## Choosing among crystals that contain sulfur by band gap

The task is to find, among 9 crystals that contain sulfur, a crystal whose band gap is 0.99 eV. A deviation of 0.08 eV is allowed. The calculations use PBEsol in PySCF, one crystal after another. Before these calculations, the structures had been relaxed with LDA. We start from the mean atomic mass, which is known for all candidates:

| candidate | structure | mean atomic mass (u) |
|---|---|---|
| CdS | zinc blende | 72.2 |
| La2SO2 | P-3m1 | 68.4 |
| ZnS | zinc blende | 48.7 |
| Zn5HgS6 | P3m1 | 60.0 |
| SrS | rock salt | 59.8 |
| Gd2SO2 | P-3m1 | 75.7 |
| Y2SO2 | P-3m1 | 48.4 |
| Ag3SbS3 | R3c | 77.4 |
| CdZnS2 | P-4m2 | 60.5 |

Among crystals that contain sulfur, a higher mean atomic mass mostly goes with a smaller band gap. This is known from earlier results, and it guides our choice. Start with SrS. Its band gap is 2.58 eV. Too high. We move to a higher mean atomic mass and choose Ag3SbS3 (77.4 u). This gives 0.17 eV. Draw a straight line through the last two points. It meets the target near a mean atomic mass of 71.4 u. The closest remaining candidate is CdS (72.2 u). The result is 1.02 eV. This crystal meets the target of 0.99 eV. We stop after three runs.